Calculations with HSE06@PBE in GPAW, performed for one candidate at a time, were used to find which of 9 crystals of four elements has a band gap of 2.9 eV, within 0.2 eV. For the geometries, we relied on an earlier relaxation with r2SCAN.

Already known for all candidates, the mean atomic mass is shown below.

```
candidate          mean atomic mass (u)
Mg3CdSeS3 (Amm2)                   45.1
LaYAl2O6 (R32)                     37.8
Cd2PbTe2Se (Imm2)                 127.7
Mg2SiH2O5 (Imm2)                   15.9
GaIn2SbP2 (Imm2)                   80.5
BaMgSO (Cmcm)                      52.4
KAgGeS3 (P2_1)                     52.6
CsSnI2Br (Pmmm)                   117.1
ZrIn2PbO6 (R32)                    62.4
```

In earlier results for crystals of four elements, those with a higher mean atomic mass were mostly found to have a smaller band gap, and the candidates were selected accordingly.

1. The first candidate, Mg2SiH2O5, gives a band gap of 6.2 eV.
2. Being too high, the value calls for a higher mean atomic mass. For GaIn2SbP2, with 80.5 u, the result is 1.0 eV.
3. Following the linear estimate of about 56.9 u for the mean atomic mass, the next candidate was KAgGeS3 (52.6 u), which yields 3.0 eV.

Since its value matches the target of 2.9 eV within the tolerance, this crystal is the one that was looked for.